The goal is a volume per atom of 9.843 Å³ for NaH4C3N3O4 (P-1), with a tolerance of 0.004 Å³, and the setting we vary is the strain along [001] under uniaxial stress. Each run is a PBE+D3(BJ) calculation in VASP. We can only run the calculation at a fixed set of settings, namely -2, -1, 0, +1 and +2 %.

Starting at +2 %, the result is 9.931 Å³. The value so far is too high. We know that stretching a crystal usually gives it more volume, so the next setting should lie on the side that corrects this. That points to 0 %, which gives 9.870 Å³.

A linear estimate from the last two points puts the target near -0.9 %. So we go to -1 %, the closest available setting, and get 9.845 Å³. That is within the tolerance, so the search ends here, after three runs.